Search over the biaxial strain in the (001) plane for a specified volume per atom in CuBSe2 (I-42d)

The aim here is to find the biaxial strain in the (001) plane at which CuBSe2 (I-42d) has a volume per atom of 16.780 Å³, within 0.010 Å³, using r2SCAN+D3(BJ) calculations in the unnamed code. The permitted settings are fixed at 0, +0.5, +1 and +1.5 %, and no other values can be requested.

The search begins with a run at 0 %. The result is 16.634 Å³. At this point the result is too low. It is known that stretching a crystal usually gives it more volume, so the search moves to +1 %, obtaining 16.782 Å³. As this falls within the tolerance, the search is complete after two runs. Interpolated between runs, the exact value of 16.780 Å³ corresponds to about +0.986 %.